Using VASP with r2SCAN, I determine which of 10 crystals of four elements has a band gap of 6.874 eV, to within 0.100 eV, by calculating one candidate after another.

For each candidate the formation energy is available from earlier calculations and is listed here.

```
candidate   structure  formation energy (eV/atom)
NbMoSiC          Pmm2                     -0.0848
In4TeSe2S        Fmm2                     -0.5085
BaSrTi2O6         R3m                     -3.4677
Cd3TeSeS         Imm2                     -0.6801
Sc2TaNbO8        Pnc2                     -3.3735
Y3Sc3FeP2        Amm2                     -0.7197
HfSi2SnO8        Immm                     -2.7395
Ga4GeSb2Te       Fmm2                     -0.2167
CsRb2ScF6        I4/m                     -3.5327
AlBSbAs          Pmm2                      0.0919
```

I guide the choice by a trend seen in earlier results for crystals of four elements: those with a higher formation energy mostly have a smaller band gap.

1. I begin with Ga4GeSb2Te and obtain a band gap of 0.376 eV.
2. Too low. The next candidate has a lower formation energy: CsRb2ScF6 (-3.5327 eV/atom). The result is 6.812 eV.

The calculation for CsRb2ScF6 gives 6.812 eV, which meets the target of 6.874 eV. The search is finished after two runs.